## Setting the mean nearest-neighbour distance of CS2 (rutile) by adjustment of pressure

The task is to determine the pressure at which the mean nearest-neighbour distance of CS2 (rutile) reaches 1.538 Å, within 0.001 Å. This is addressed by calculations with HSE06+D3 in VASP. Calculations are available only at the following settings: 0, 2, 4 and 6 GPa.

The search begins at 0 GPa, which gives 1.541 Å. At this stage the result is too high. It is known that pressure usually brings the atoms closer together. The search therefore moves to 4 GPa, where the value is 1.535 Å. A straight line through the last two runs reaches the target at about 2.0 GPa. The nearest available setting is 2 GPa, which gives 1.538 Å. The target of 1.538 Å is met at 2 GPa, with 1.538 Å, after three runs.